# Matching a wanted band gap among crystals of space group P2/c that contain oxygen

Here the aim is to find, among 8 crystals of space group P2/c that contain oxygen, one with a band gap of 4.568 eV, within 0.100 eV. The calculations use LAK in VASP 6.6.1 and cover one candidate at a time. The geometry of each crystal was relaxed beforehand, using r2SCAN.

The mean atomic mass is already known for all candidates. It is given in the table below.

| candidate | mean atomic mass (u) |
|---|---|
| YTaO4 | 55.64 |
| NbInO4 | 45.29 |
| NbGaO4 | 37.77 |
| InAgW2O8 | 59.86 |
| TaInO4 | 59.96 |
| LuTaO4 | 69.99 |
| LaTaO4 | 63.98 |
| TaFeO4 | 50.13 |

Earlier work on crystals of space group P2/c that contain oxygen gives a rule. A higher mean atomic mass mostly means a larger band gap. The search follows this rule.

First, NbGaO4 is calculated. The result is 3.710 eV.

This is too low. So the next candidate should have a higher mean atomic mass. It is NbInO4, with a mean atomic mass of 45.29 u. It gives 3.930 eV.

On a straight line through the last two points, the target lies at a mean atomic mass of about 67.10 u. LuTaO4, with 69.99 u, is nearest among those left. Its result is 4.768 eV.

A straight line through the last two results puts the target at a mean atomic mass of about 64.10 u. Of the candidates left, LaTaO4 comes nearest, at 63.98 u. It gives 4.600 eV.

The value is close enough to 4.568 eV. This crystal is therefore the answer.